Target minimum direct gap of GaInN2 (P3m1): scan over biaxial strain in the (0001) plane

The task was to find the biaxial strain in the (0001) plane at which the minimum direct gap of GaInN2 (P3m1) reached 1.311 eV, within 0.010 eV. This was answered with calculations using HSE06@PBE in GPAW. Before these calculations, the structures were relaxed with PBEsol. Only the settings -1.2, 0, +1.2 and +2.4 % were accessible to the calculations.

At +1.2 %, the first calculation gave 1.340 eV. This came out too high, but one run alone did not show the direction, so a second run followed at -1.2 %, giving 1.374 eV.

A straight line through the last two runs reached the target at about +3.2 %. The nearest available setting was +2.4 %, which gave 1.289 eV. The results for +1.2 % and +2.4 % lay on opposite sides of 1.311 eV, and these two settings are next to each other in the list, so no further setting was left to try. Neither result was within the tolerance. The closest was +2.4 %, giving 1.289 eV, and a straight-line estimate between them came to about +1.9 %.